This search concerns TiAlNi4 (F-43m) and its volume per atom. The target is 11.628 Å³, with a tolerance of 0.010 Å³. The setting to vary is the biaxial strain in the (001) plane, and the runs use PBEsol in GPAW 26.7.0. We can run calculations at the following settings only: -2.4, -1.6, -0.8 and 0 %.

A first calculation at -1.6 % yields 11.712 Å³.
At this point the value is too high. The relevant fact is that stretching a crystal usually gives it more volume. This points to -2.4 % as the next setting. The run gives 11.629 Å³.
The result lies within the tolerance. The search took two runs in total.